On the share of Si replaced by Ge required for a given density of states near the Fermi level of VCo2Si2 (I4/mmm)

This problem asks for the share of Si replaced by Ge that brings the density of states near the Fermi level of VCo2Si2 (I4/mmm) to 0.82 states/eV per atom, within 0.01 states/eV per atom. Each run is an r2SCAN calculation in VASP. Only the settings 0, 25, 50, 75 and 100 % are available for the runs.

A first run is made at 0 %. It gives 0.70 states/eV per atom. The first run, at the extreme setting, gave a value that was too low, which leaves only one direction open. The run at 25 % comes next and yields 0.82 states/eV per atom. The target is thus met within the tolerance, and the search concludes after two runs.